**Which biaxial strain in the (100) plane yields the wanted minimum direct gap for Ta2O5 (Cmmm)**

The minimum direct gap of Ta2O5 (Cmmm) should come to 4.99 eV, within 0.01 eV. The biaxial strain in the (100) plane that achieves this is sought with GLLB-SC in GPAW. These calculations used structures already relaxed with PBEsol. The available settings are -1, 0, +1 and +2 %, and nothing in between can be run.

A first calculation at 0 % returns 5.01 eV.

Above target. A second run at +2 % is needed to see the direction, and it gives 4.89 eV.

With the target bracketed by 0 % and +2 %, +1 % is tried next. Result: 4.95 eV.

With 0 % and +1 % adjacent and the target of 4.99 eV between their results, the search can go no further. Each misses the tolerance. The closer one is 0 %, giving 5.01 eV. A line through both results meets the target at about +0.3 %.